The runs below search for the biaxial strain in the (100) plane that gives HfAl3 (I4/mmm) a volume per atom of 17.56 Å³, allowing 0.03 Å³ either way. They were done with PBE in Quantum ESPRESSO. The data set contains runs for 0, +0.75, +1.5 and +2.25 %, and for no other settings.

The search starts at +0.75 %, where the result is 17.37 Å³. So far the value is too low. It is known that stretching a crystal usually gives it more volume. This points to +2.25 % as the next setting, and the run there gives 17.75 Å³. The last two runs define a straight line that meets the target at about +1.50 %. The nearest setting available is +1.5 %, where the calculation gives 17.56 Å³. That lies close enough to the target of 17.56 Å³, so no further runs are needed.